# Searching crystals that contain boron for a given minimum direct gap

Exercise: which of 12 crystals that contain boron has a minimum direct gap of 5.104 eV, within 0.200 eV? The minimum direct gap is calculated with PBEsol+D3(BJ) in GPAW 26.7.0, one candidate at a time. The geometries come from an earlier relaxation with another method, PBE.

Known beforehand is the mean atomic mass of every candidate:

| candidate | structure | mean atomic mass (u) |
|---|---|---|
| Al2BN3 | Cmc2_1 | 18 |
| B4Sb2AsP | Pm | 49 |
| BSbO3 | P2_1/m | 36 |
| Al4B3P7 | Cm | 26 |
| Mg2B2O5 | P-1 | 17 |
| Ba3CaMg2B3O9F3 | R3 | 35 |
| KBe2BO3F2 | R32 | 17 |
| Ba2ZnB6O12 | R-3 | 28 |
| BAs | zinc blende | 43 |
| Al3GaB2P6 | Cm | 30 |
| AlGa2BN4 | Pm | 29 |
| AlGa2BP4 | Pm | 38 |

For crystals that contain boron, earlier results show that those with a higher mean atomic mass mostly have a smaller minimum direct gap, so the choice follows mean atomic mass.

We start with Al3GaB2P6: 0.700 eV.

Too low, so the next pick has a lower mean atomic mass: Mg2B2O5, 17 u, giving 5.017 eV.

Its value matches 5.104 eV within the tolerance, so this is the crystal looked for.